Aim: find which of 15 crystals that contain niobium has a density of states near the Fermi level of 1.176 states/eV per atom, within 0.040 states/eV per atom. The density of states near the Fermi level is calculated with rVV10 in VASP, one candidate at a time.

For each candidate, earlier calculations provide the mean nearest-neighbour distance. These values are listed below.

<table>
<tr><th>candidate</th><th>structure</th><th>mean nearest-neighbour distance (Å)</th></tr>
<tr><td>NbSnSe2S2</td><td>P-3m1</td><td>2.63</td></tr>
<tr><td>Hf2TaNbN4</td><td>Pmm2</td><td>2.25</td></tr>
<tr><td>TaNbSi</td><td>P3m1</td><td>2.57</td></tr>
<tr><td>Ta2NbVN4</td><td>Pmm2</td><td>2.20</td></tr>
<tr><td>HfTa2NbN4</td><td>Pmm2</td><td>2.25</td></tr>
<tr><td>TaNbC</td><td>P3m1</td><td>2.22</td></tr>
<tr><td>ZrTaNb2N4</td><td>P3m1</td><td>2.24</td></tr>
<tr><td>NbW</td><td>CsCl type</td><td>2.83</td></tr>
<tr><td>Zr2TaNbN4</td><td>Pmm2</td><td>2.25</td></tr>
<tr><td>NbRu3</td><td>Cu3Au type</td><td>2.78</td></tr>
<tr><td>NbWTe4</td><td>P-6m2</td><td>2.81</td></tr>
<tr><td>Ti2NbSi4Ge2</td><td>C222</td><td>2.59</td></tr>
<tr><td>TiNb</td><td>CsCl type</td><td>2.84</td></tr>
<tr><td>NbPtSe4</td><td>P2/m</td><td>2.60</td></tr>
<tr><td>TaNb2CN2</td><td>P-6m2</td><td>2.25</td></tr>
</table>

Guide for the search: in earlier results for crystals that contain niobium, the density of states near the Fermi level is mostly higher where the mean nearest-neighbour distance is larger.

The first candidate, TaNb2CN2, gives 0.434 states/eV per atom. The result is too low. Next is a crystal with a larger mean nearest-neighbour distance: NbSnSe2S2, with 2.63 Å. It gives 0.413 states/eV per atom. NbSnSe2S2 moved the value away from the target, against the rule of thumb. The mean nearest-neighbour distance alone does not decide the result. The search continues. Since the value falls short of the target, TiNb was taken next because of its larger mean nearest-neighbour distance of 2.84 Å. The result is 2.110 states/eV per atom. A straight line through the last two results puts the target at a mean nearest-neighbour distance of about 2.72 Å. Of the candidates left, NbRu3 comes nearest with 2.78 Å, and it gives 1.194 states/eV per atom. The result is within the tolerance. This crystal is the answer. The search took four runs.